## Matching a target mean nearest-neighbour distance among crystals of four elements

The aim is to find, among 9 crystals of four elements, one with a mean nearest-neighbour distance of 2.737 Å, give or take 0.030 Å. Candidates are calculated one by one with r2SCAN in VASP 6.6.1.

The table below gives the known mean atomic mass of each candidate.

\begin{tabular}{lrr}
\hline
candidate & structure & mean atomic mass (u) \\
\hline
LiAgPbN2 & P-4m2 & 70.0 \\
In2Au2PdSb & R3m & 142.0 \\
Y3Al3NiPd2 & P-6 & 68.8 \\
NaLiB2C2 & P-6m2 & 12.6 \\
Zr4TiC2N3 & I4/mmm & 47.9 \\
ZrHf2TiSi4 & Pmm2 & 76.1 \\
ScFeAu2O4 & C2/m & 69.8 \\
CaYFe2O5 & P4/mmm & 35.6 \\
SiSnPb2As4 & I-4 & 107.6 \\
\hline
\end{tabular}

In earlier results for crystals of four elements, a larger mean nearest-neighbour distance mostly came with a higher mean atomic mass, so the mean atomic mass serves as a guide. Candidate one is Zr4TiC2N3, and it gives 2.230 Å. The result is below the target. Moving to a higher mean atomic mass, we try ZrHf2TiSi4 (76.1 u), which gives 2.654 Å. Since the value falls short, we turn to SiSnPb2As4, with a higher mean atomic mass of 107.6 u. The result is 2.549 Å. The value for SiSnPb2As4 drifted away from the target despite its mean atomic mass. So mean atomic mass is not all that matters, and the search carries on. Since the value falls short, we turn to In2Au2PdSb, with a higher mean atomic mass of 142.0 u. The result is 2.728 Å. This crystal meets the target, so the search is done.